We search 8 crystals that contain indium for a static permittivity of 10.3, allowing 1.0. One candidate at a time is calculated with LDA in the unnamed code. Before the search, the minimum direct gap of each candidate is known from previous calculations, as listed below.

| candidate | minimum direct gap (eV) |
|---|---|
| AlInO3 (P6_3/mmc) | 2.8 |
| ScInO3 (P6_3/mmc) | 2.5 |
| Al2GaInN4 (I-4) | 2.3 |
| GaInO3 (P6_3/mmc) | 2.0 |
| Sc3GaInN5 (R3m) | 1.6 |
| Al2InP3 (P3m1) | 1.9 |
| Y2ScInN4 (R-3m) | 1.4 |
| Sc2InN3 (P-3m1) | 2.0 |

Earlier results for crystals that contain indium show that those with a larger minimum direct gap mostly have a lower static permittivity. This guides the choice of the next candidate.

The calculation for Al2InP3, the first candidate, gives 11.4. This is too high, so the next candidate has a larger minimum direct gap: GaInO3, at 2.0 eV. It gives 12.2. The step to GaInO3 went the wrong way, contrary to the rule of thumb. The minimum direct gap is only part of the picture. Since the result is above the target, I picked a crystal with a larger minimum direct gap, Al2GaInN4 with 2.3 eV, and got 9.8. Its value matches the target of 10.3 within the tolerance, so this is the crystal we were looking for.